### InP (zinc blende): density as controlled by biaxial strain in the (110) plane

Target: a density of 4.68 g/cm³ ± 0.01 g/cm³ for InP (zinc blende). The setting varied is biaxial strain in the (110) plane, and each run is a PBE calculation in GPAW. The available settings are limited to -1.2, 0, +1.2 and +2.4 %.

The first run, at 0 %, gives 4.60 g/cm³. The current value is too low, and stretching a crystal usually lowers its density. The search therefore continued with -1.2 %, which produced 4.68 g/cm³. That lies close enough to 4.68 g/cm³, and the search stops after two runs.